This search uses r2SCAN in VASP to find the biaxial strain in the (001) plane at which GeSn (zinc blende) reaches a density of 5.520 g/cm³ within 0.020 g/cm³. Only a fixed set of settings is available for the runs, namely -3, -1.5, 0, +1.5 and +3 %.

At -1.5 %, the starting point, the calculation yields 5.623 g/cm³.

The result so far is too high. Since stretching a crystal usually lowers its density, the next setting should lie on the side that corrects this, so we ran +1.5 %, which gave 5.433 g/cm³.

From a linear estimate based on the last two runs, about +0.1 % should reach the target. The closest setting available is 0 %, giving 5.523 g/cm³.

The value is within the tolerance, which completes the search after three runs.